Ga4Se3S (P3m1): matching a target effective electron mass by adjusting the biaxial strain in the (0001) plane

Our aim is an effective electron mass of 0.436 mₑ for Ga4Se3S (P3m1), within 0.020 mₑ. The setting to vary is the biaxial strain in the (0001) plane, and each run is a PBE+D3(BJ) calculation in GPAW. Runs can be done at -2, -1, 0, +1 and +2 %, but not at any setting in between or beyond.

Our starting point is -1 %, which gives 0.143 mₑ.
Since the result is too low and the direction is not yet known, we make a second run at +1 %. The result is 0.122 mₑ.
The direction was wrong. Going to the other side, at -2 %, gives 0.429 mₑ.
This result is close enough, so no further runs are needed.

The table below lists every run described above, in the order in which they were made.

| strain (%) | electron mass (mₑ) |
|---|---|
| -1 | 0.143 |
| 1 | 0.122 |
| -2 | 0.429 |